The aim here is to find the biaxial strain in the (10-10) plane at which Rh2O3 (R-3c) has a density of 7.81 g/cm³, give or take 0.01 g/cm³. Each run uses MACE-MPA-0+D3(BJ) in MACE 0.3.16. The available settings are limited to 0, +0.5, +1 and +1.5 %.

First up is 0 %, giving 7.85 g/cm³.

+1 % comes next, because the value is too high and stretching a crystal usually lowers its density. This run gives 7.77 g/cm³.

The last two runs, joined by a straight line, suggest about +0.50 %. At +0.5 %, the nearest setting on offer, the result is 7.81 g/cm³.

Close enough to 7.81 g/cm³, so no further runs are needed.